This entry records a search among 15 films that contain silicon for an electron affinity of 3.160 eV, within 0.060 eV. I run PBE in VASP for one candidate at a time. For reference, here is the band gap of every candidate from earlier calculations.

| candidate | crystal structure | film | band gap (eV) |
|---|---|---|---|
| Si3Br(111) | – | 10 Å, H-capped, Br at the surface | 0.905 |
| Si3Ge(001) | P2/m | 6.8 Å, H-capped | 1.055 |
| Si3Sn(11-20) | P3m1 | 6.1 Å, H-capped | 1.977 |
| ZnSiO3(100) | C2/m | 5.0 Å | 2.014 |
| SiGe3(11-20) | R3m | 12.0 Å, H-capped | 0.798 |
| K2CdSiSe4(100) | I-4 | 7.5 Å | 1.575 |
| SiGe5(11-20) | P3m1 | 8.1 Å, H-capped | 1.028 |
| HfSiO4(001) | I4_1/a | 10.5 Å | 4.549 |
| MgSiO3(0001) | R-3 | 13.7 Å | 4.052 |
| ZrSiO4(110) | I4_1/amd | 9.4 Å | 4.190 |
| SiCO4(010) | – | 8 Å, O at the surface | 5.574 |
| Mg2SiSnN4(100) | I-4 | 4.7 Å | 0.704 |
| BaAl2Si2(010) | Pnma | 4.3 Å | 0.450 |
| Si2SnC3(100) | Imm2 | 6.5 Å | 0.443 |
| SiGe4(100) | C2/m | 11.6 Å, H-capped | 0.857 |

I rely on a trend seen in earlier results for films that contain silicon: those with a larger band gap mostly have a smaller electron affinity.

The first candidate is Si2SnC3(100), and its electron affinity comes out as 4.692 eV. That is too high, so I take a crystal with a larger band gap: MgSiO3(0001), with 4.052 eV. It gives 1.059 eV. Drawing a straight line through the two most recent results, the target corresponds to a band gap of roughly 1.965 eV. Of the candidates left, Si3Sn(11-20) (1.977 eV) is nearest, and its result is 3.150 eV. So this is the one, found after three runs.